The task is to find, among 11 crystals of space group R3m, a crystal whose mean nearest-neighbour distance lies within 0.020 Å of 2.104 Å. Candidates are calculated one after the other with PBE in the unnamed plane-wave code. The following table lists the candidates and their mean atomic masses, which are already known.

| candidate | mean atomic mass (u) |
|---|---|
| ZnBe3Se3S | 45.2 |
| TaVSiC | 68.0 |
| GaB3As4 | 50.2 |
| Ti4V2MoN7 | 34.8 |
| ZnCdIN | 79.7 |
| ZnCd3Se3S | 83.9 |
| MnFe2Co2NiPdPt | 80.6 |
| HgCdSe2 | 117.7 |
| Si6SnC7 | 26.5 |
| Sn4Se3S5 | 72.7 |
| Ti2Ta2NbSi5 | 69.1 |

For crystals of space group R3m, earlier results indicate that the mean atomic mass and the mean nearest-neighbour distance tend to rise together: a higher mean atomic mass mostly means a larger mean nearest-neighbour distance. The choice of candidates follows this.

The first candidate is Ti2Ta2NbSi5, and its mean nearest-neighbour distance comes out as 2.556 Å. With the value too high, a candidate with a lower mean atomic mass follows. Si6SnC7, whose mean atomic mass is 26.5 u, gives 1.906 Å. According to a straight line through the last two results, a mean atomic mass of about 39.5 u should meet the target. The closest of the remaining crystals is Ti4V2MoN7, with 34.8 u, which gives 2.095 Å. This is the crystal sought, since its result meets the target of 2.104 Å.